**The volume per atom of TiSnPbC (P3m1) as a function of pressure**

The aim is to find the pressure that brings the volume per atom of TiSnPbC (P3m1) to 20.4 Å³, within 0.1 Å³. Each run is a MACE-MPA-0 calculation in MACE. For reference, the available settings are 0, 1, 2 and 4 GPa, and no others.

The search starts at 2 GPa, with a result of 20.8 Å³. The current value is too high. From physics, pressure lowers the volume per atom, so the search steps to 4 GPa. This gives 20.3 Å³. With this, the target of 20.4 Å³ is reached within the tolerance, and no further runs are needed.